Target: a band gap of 5.583 eV, tolerance 0.200 eV, among 14 crystals that contain aluminium. The calculations use r2SCAN+D3(BJ) in GPAW 26.7.0 and treat one candidate at a time. A prior relaxation with r2SCAN supplies the structures used here.

The following list shows the mean atomic mass, known for all candidates.

\begin{tabular}{lrr}
\hline
candidate & structure & mean atomic mass (u) \\
\hline
Al5Ga3N8 & Pm & 28.51 \\
Al2Cu & I4/mmm & 39.17 \\
AlGaIn2P4 & Cm & 56.28 \\
Al3GaP4 & Cc & 34.32 \\
AlN & rock salt & 20.49 \\
AlGa2N3 & R3 & 34.74 \\
Al2O3 & R-3c & 20.39 \\
LiAlS2 & I-42d & 24.51 \\
Al3AsP2 & P-3m1 & 36.30 \\
Al4As3P & Pmm2 & 45.46 \\
AlGaIn2Sb4 & Cm & 101.67 \\
AlGaInP3 & Cm & 50.74 \\
Mg3Zn3Al4N8 & C2 & 27.17 \\
AlGaO3 & R3c & 28.94 \\
\hline
\end{tabular}

Earlier results for crystals that contain aluminium show a trend: as the mean atomic mass grows, the band gap mostly falls. This trend steers the choice of the next candidate.

1. The first candidate is Al4As3P, with a band gap of 1.665 eV.
2. That is too low, so the next candidate has a lower mean atomic mass: Al2O3, at 20.39 u. It gives 7.207 eV.
3. From a straight line through the last two points, the target falls at a mean atomic mass of about 27.74 u. We take Mg3Zn3Al4N8 (27.17 u), the nearest one left, and get 2.441 eV.
4. The last two results, joined by a straight line, call for a mean atomic mass near 22.70 u. Among the candidates left, LiAlS2 at 24.51 u comes nearest and gives 4.035 eV.
5. The value is too low. Next comes AlN, with a lower mean atomic mass of 20.49 u, and it gives 5.520 eV.

This is the crystal sought. The search takes five runs in all.